For BiSbTe3 (single layer), we look for the biaxial strain in its plane that brings the band gap to 0.65 eV, within 0.01 eV. The runs are done with PBEsol in VASP 6.6.1. Runs can only be done at 0, +0.8, +1.6 and +2.4 %. Nothing in between is available.

The search begins at 0 %, with a result of 0.73 eV.

With the first run at an extreme setting giving too high a value, there was only one way to go, and +0.8 % was run next, giving 0.65 eV. This lies within the tolerance, and the search ends.